**Screening crystals that contain iron by Debye temperature**

We look for a crystal with a Debye temperature of 348 K within 10 K among 13 crystals that contain iron. Each candidate gets its own PET-OMat-S calculation in UPET 0.3.1.

From earlier calculations we already know the volume per atom of every candidate. The table collects these values.

```
candidate            volume per atom (Å³)
FeP (I4/mmm)                         12.2
AlFeO3 (R32)                          9.6
Lu2FeNi3B4C2 (C222)                  10.6
Fe4Co3Pt (Cmmm)                      12.2
AlFeAs2O6 (R3m)                      12.5
TiV2Fe3 (P-3m1)                      12.2
Ga4FeAgSe8 (C2)                      25.3
MnFe3Ni3Pd (P4mm)                    12.1
MnFe3Pt4 (I4/mmm)                    14.2
FeCo3B2 (Fmm2)                        8.8
MnFe3Pd2Pt2 (Pmmm)                   14.1
ScFeBi2O6 (R3)                       13.5
FeNi2Pd (Pmm2)                       12.3
```

To choose candidates, we use a trend from earlier results: among crystals that contain iron, a larger volume per atom mostly comes with a lower Debye temperature.

1. The first candidate is FeCo3B2, and its Debye temperature comes out as 620 K.
2. Too high, so we turn to a larger volume per atom and pick MnFe3Pt4 (14.2 Å³). The result is 306 K.
3. A straight line through the last two results places the target at a volume per atom of about 13.5 Å³. Among the remaining candidates, ScFeBi2O6 comes nearest, with 13.5 Å³, and gives 353 K.

That matches the target 348 K within the tolerance, and the search stops at this crystal after three runs.